Using Quantum ESPRESSO with PBEsol, we looked for the pressure at which CaTe (rock salt) attains a Debye temperature of 259.65 K, accepting results within 0.40 K. Runs are available at 0, 0.5, 1 and 1.5 GPa and at no other settings.

The first run, at 0 GPa, gives 251.19 K. Because the first run was already at a limit of the range and came out too low, the remaining choices all fall on one side. 0.5 GPa was next in line and produced 254.16 K. Following a straight line through the two most recent runs, we expect the target around 1.42 GPa. At 1.5 GPa, the nearest available setting, we obtain 259.51 K. The result falls within the tolerance, so this setting is the one we keep.

The runs are gathered below, in the same order in which they were performed.

```
pressure (GPa)  elastic Debye temperature (K)
0                                      251.19
0.5                                    254.16
1.5                                    259.51
```